The question is at which biaxial strain in the (110) plane the band gap of Ba2ZrTiO6 (P4/mmm) reaches 1.755 eV, within 0.004 eV. I answered it with PBE calculations in Quantum ESPRESSO. Keep in mind that I can only compute at -2, -1, 0, +1 and +2 %.

I started at 0 % and got 1.796 eV. That is too high, and one run doesn't tell me which way to go, so I made a second run at +1 %. It gives 1.758 eV. That is within the tolerance, so I stopped there.